### Determination of the pressure that gives ZnS (wurtzite) a prescribed shortest interatomic distance

Calculations with PBEsol in the unnamed code are used to find the pressure at which the shortest interatomic distance of ZnS (wurtzite) comes to 2.328 Å, allowing a deviation of 0.004 Å. Calculations can be performed only at the following settings: -2, -1, 0, 0.9, 2.1, 4.5, 9, 15, 22.5 and 30 GPa.

The first run, at 0 GPa, gives 2.319 Å. The value obtained so far is too low. Since pressure usually brings the atoms closer together, the next run is made at -2 GPa, which gives 2.340 Å. Drawing a straight line through the two most recent results, one expects the target at roughly -0.86 GPa. At -1 GPa, the nearest setting to this, the value is 2.329 Å. It agrees with the target of 2.328 Å within the tolerance, which concludes the search.